The task is to find which of 14 crystals of two elements has a volume per atom of 19.42 Å³, within 1.00 Å³. The volume per atom is calculated for one candidate at a time with PBE in VASP. The following table lists the candidates with their mean atomic masses, which are known beforehand.

| candidate | structure | mean atomic mass (u) |
|---|---|---|
| GaSb | rock salt | 95.7 |
| Ag4O3 | P-43m | 68.5 |
| Zr5N | P-6m2 | 78.4 |
| Si3P4 | Ama2 | 29.7 |
| Sn3Br | P6/mmm | 109.0 |
| NbTe3 | P6_3/mmc | 118.9 |
| Cu3Pd | P4/mmm | 74.3 |
| Al2Cu | P-62m | 39.2 |
| B3As | P4/mmm | 26.8 |
| Al6N | P3m1 | 25.1 |
| CuAu | CsCl type | 130.3 |
| KHf | CsCl type | 108.8 |
| Sr3Br | P4/mmm | 85.7 |
| Be3H2 | P4/mbm | 5.8 |

Earlier results for crystals of two elements show that those with a higher mean atomic mass mostly have a larger volume per atom. This guides the choice of candidates.

Sr3Br is calculated first and gives 48.34 Å³.

Above target. Next is Be3H2, with a lower mean atomic mass (5.8 u). Result: 6.39 Å³.

From a straight line through the two most recent results, the target lies at a mean atomic mass of about 30.6 u. The next run is therefore Si3P4 (mean atomic mass 29.7 u), giving 19.19 Å³.

This meets the target of 19.42 Å³, so the search ends with this crystal after three runs.